The aim is to find which of 8 crystals of two elements has an energy of the first bright exciton of 5.1 eV, within 0.3 eV. The energy of the first bright exciton is calculated for one candidate at a time with HSE06+BSE in VASP. All structures used here had first been relaxed with r2SCAN+rVV10.

For each candidate, the refractive index at 589 nm with excitons was already available from earlier calculations:

\begin{tabular}{lrr}
\hline
candidate & structure & refractive index at 589 nm, with excitons \\
\hline
AlS & R-3m & 2.67 \\
MoO3 & P2\_1/m & 2.49 \\
BS & R-3m & 2.66 \\
BN & R3m & 2.21 \\
BN & wurtzite & 2.16 \\
BN & P6\_3/mmc & 2.18 \\
BN & zinc blende & 2.20 \\
MoO3 & Pnma & 2.49 \\
\hline
\end{tabular}

For crystals of two elements, earlier results show that a higher refractive index at 589 nm with excitons mostly goes with a lower energy of the first bright exciton, and the choice of candidates followed this trend. BS is calculated first, with a result of 3.8 eV. Too low, so a crystal with a lower refractive index at 589 nm with excitons is tried: MoO3 (P2_1/m), at 2.49, which gives 2.9 eV. MoO3 (P2_1/m) moves the result away from the target instead of closer, so other factors besides the refractive index at 589 nm with excitons matter. The search goes on. Since the value is too low, the next candidate is BN (R3m), with a lower refractive index at 589 nm with excitons of 2.21. Its result is 5.2 eV. The result matches the target of 5.1 eV within the tolerance, so this crystal is the one sought.